A search for longitudinal speed of sound among crystals of space group C222

The aim is to find, among 11 crystals of space group C222, one with a longitudinal speed of sound of 2.920 km/s, give or take 0.200 km/s. Candidates are calculated one by one with MACE-MPA-0 in MACE.

Each candidate's mean atomic mass is already available. Here they are.

```
candidate    mean atomic mass (u)
In8AgAu                    122.34
ZrHfMo2O8                   49.13
In4AuPdSb4                 124.97
NiAuSn8                    120.53
Ti2TaSi4Ge2                 59.36
Zr3HfO8                     48.35
Hf2NbVO8                    52.40
Hf2CoPd3Si4                 84.75
Ti2NbSi4Ge2                 49.58
WMo2Si6                     60.47
Ti2VSi4Ge2                  44.92
```

In earlier results for crystals of space group C222, a lower longitudinal speed of sound mostly came with a higher mean atomic mass, so the mean atomic mass serves as a guide.

For the first candidate, Hf2NbVO8, the calculated longitudinal speed of sound is 5.583 km/s.

Above target. Next is Hf2CoPd3Si4, chosen for its higher mean atomic mass (84.75 u), and it gives 5.338 km/s.

The result is above the target. Moving to a higher mean atomic mass, we try In8AgAu (122.34 u), which gives 2.425 km/s.

By a straight line through the two latest points, the target corresponds to a mean atomic mass of about 115.95 u. We pick NiAuSn8, at 120.53 u, and get 2.970 km/s.

This crystal fits the target, and the search ends here.